The aim was to identify the biaxial strain in the (0001) plane at which FeAuSO (R3m) has a maximum atomic spin moment of 2.02 μB, within 0.01 μB. To this end, r2SCAN calculations were carried out with VASP. Prior to these calculations, all structures were relaxed at the rev-vdW-DF2 level. The available settings are restricted to -1.2, 0, +1.2 and +2.4 %.

The first calculation, performed at 0 %, yielded 1.98 μB. A second run at -1.2 % was made to determine the direction, since the first value was too low. It yielded 1.92 μB. Linear estimation from the last two runs gives approximately +0.8 %. The calculation was therefore performed at +1.2 %, the nearest setting available, and gave 2.02 μB. The target of 2.02 μB is thus met within the tolerance, and the search was concluded after three runs.

The runs described above are summarized below in chronological order.

<table>
<tr><th>strain (%)</th><th>max. spin moment of an atom (μB)</th></tr>
<tr><td>0</td><td>1.98</td></tr>
<tr><td>-1.2</td><td>1.92</td></tr>
<tr><td>1.2</td><td>2.02</td></tr>
</table>